This memo sets out a search among 9 crystals of space group R3c for a formation energy of -2.6326 eV/atom within 0.0400 eV/atom, calculating one candidate at a time with PW91 in SIESTA 5.4.2. For guidance, the mean atomic mass of each candidate, already known, is tabulated below.

```
candidate,mean atomic mass (u)
AlInO3,38
AlBiO3,57
LiTaO3,47
ScInO3,42
YScO3,36
ScBiO3,60
ScAlO3,24
AlGaO3,29
LiNbO3,30
```

Among crystals of space group R3c, a higher mean atomic mass has generally gone with a higher formation energy in earlier results, and the search is steered accordingly. AlBiO3 was calculated first and gives -2.1070 eV/atom. The value exceeds the target. We therefore moved to ScInO3, whose mean atomic mass is lower at 42 u, and obtained -2.6057 eV/atom. That matches the target of -2.6326 eV/atom, so this is the crystal being looked for.